# Searching films that contain antimony for a target band gap

This search asks which of 12 films that contain antimony reaches a band gap of 3.90 eV, within 0.07 eV. The band gap is computed for a single candidate at each step, with PBEsol in the unnamed plane-wave code.

Earlier calculations give the mean nearest-neighbour distance of each candidate, listed below.

| candidate | crystal structure | film | mean nearest-neighbour distance (Å) |
|---|---|---|---|
| Pt2Bi3Sb(0001) | R-3 | 7.9 Å | 2.815 |
| AlGaIn2Sb4(11-20) | P3m1 | 11.2 Å | 2.701 |
| Sr3Zn4Sb4(110) | Immm | 19.7 Å | 2.834 |
| Al2Ga3InSb6(10-10) | P31m | 13.1 Å | 2.651 |
| SbPO4(010) | P2_1/m | 7.3 Å | 1.647 |
| ThSbTe(100) | P4/nmm | 10.9 Å | 3.147 |
| AlInSbP(11-20) | R3m | 4.2 Å | 2.452 |
| AlInSbN(11-20) | P3m1 | 9.7 Å | 2.113 |
| K2HfSb2S6(10-10) | P-3 | 17.6 Å | 2.608 |
| GaBSb2(11-20) | R3m | 8.0 Å | 2.346 |
| GaAlSb2(110) | I-42d | 17.4 Å | 2.645 |
| CaAgSb(010) | Pnma | 4.6 Å | 2.824 |

Among films that contain antimony, a larger mean nearest-neighbour distance has mostly gone with a smaller band gap in earlier results, which helps us decide what to try. The first candidate is AlInSbP(11-20), with a band gap of 1.64 eV. That is too low, so the next candidate should have a smaller mean nearest-neighbour distance: AlInSbN(11-20), with 2.113 Å. It gives 0.00 eV. The result for AlInSbN(11-20) moved away from the target, against the rule of thumb, so the mean nearest-neighbour distance is not all that counts. The search goes on. With the result below the target, the next choice is SbPO4(010), which has a smaller mean nearest-neighbour distance of 1.647 Å. Its result is 3.91 eV. That lies close enough to 3.90 eV, so this is the crystal the search was meant to find.